## Finding the strain along [001] under uniaxial stress at which Mn2Co3Ni3 (P-4m2) reaches a target volume per atom

We sought the strain along [001] under uniaxial stress at which the volume per atom of Mn2Co3Ni3 (P-4m2) reaches 11.16 Å³, within 0.01 Å³, using PBE calculations in VASP 6.6.1. Within this study, runs can be made at -1, 0, +1 and +2 % and at no other setting.

Starting from 0 %, we obtain 11.09 Å³. At this stage the result was too low. It is known that stretching a crystal usually gives it more volume, so +1 % was chosen next, giving 11.12 Å³. At +2 %, the setting closest to the linear estimate of +2.3 %, the result is 11.17 Å³. This lies within the tolerance, and the search for 11.16 Å³ ended after three runs.